This section seeks the biaxial strain in the (010) plane that brings the volume per atom of Al3Ga3P4N2 (Cm) to 16.748 Å³, within 0.030 Å³. The calculations are done with LDA in VASP 6.6.1. Only the settings -1.6, -0.8, 0, +0.8 and +1.6 % were available for the runs.

A first run is made at 0 % and gives 16.561 Å³. It is known that stretching a crystal usually gives it more volume. With the present value too low, the next run therefore uses +0.8 %, which yields 16.736 Å³. This is within the tolerance, so the search ends here.